Locating a chosen formation energy among crystals that contain gallium

We screen 14 crystals that contain gallium for a formation energy of −1.27 eV/atom, with a tolerance of 0.04 eV/atom. Each calculation uses PBEsol in VASP and treats a single candidate. The table below lists the known mean atomic mass of each candidate.

```
candidate            mean atomic mass (u)
Al2Ga4Sb2PN3 (Pm)                    54.1
Ga4P3N (P-43m)                       48.2
Sc3Ga2N5 (C2/m)                      34.4
GaCuSeO (R3m)                        57.1
Y2ScAl2GaN6 (C2)                     35.9
Ga4As2PN (Amm2)                      59.2
Ga2SbAs (R3m)                        84.0
YGa2InN4 (Pmmm)                      49.9
AlGaIn4N6 (P3)                       53.3
Sr2GaPN4 (P4mm)                      41.5
Sc4GaN5 (C2/m)                       32.0
ScGaIn2As4 (P3m1)                    80.5
Ga4In2Sb3As3 (P3m1)                  91.5
Al3Ga2AsP4 (Cm)                      41.9
```

Among crystals that contain gallium, those with a higher mean atomic mass mostly have a higher formation energy, according to earlier results. The search uses this trend.

Our first candidate, YGa2InN4, yields −0.36 eV/atom. This exceeds the target. The next candidate has a lower mean atomic mass. We choose Sc4GaN5, with 32.0 u, which yields −1.67 eV/atom. We draw a straight line through the last two results. It places the target near a mean atomic mass of 37.5 u. The nearest remaining candidate, Y2ScAl2GaN6 at 35.9 u, gives −1.27 eV/atom. The target, −1.27 eV/atom, is thus met by this crystal. In total the search took three runs.